At which strain along [001] under uniaxial stress does the volume per atom of InAgSe2 (I-42d) come to 27.375 Å³, within 0.005 Å³? This is determined with PBEsol in VASP. Runs exist for 0, +0.8, +1.6 and +2.4 % and for no other setting.

The first run, at 0 %, gives 27.313 Å³.

+1.6 % is chosen next because the value is too low and stretching a crystal usually gives it more volume. It gives 27.378 Å³.

The result matches the target of 27.375 Å³ within tolerance, and no further runs are needed.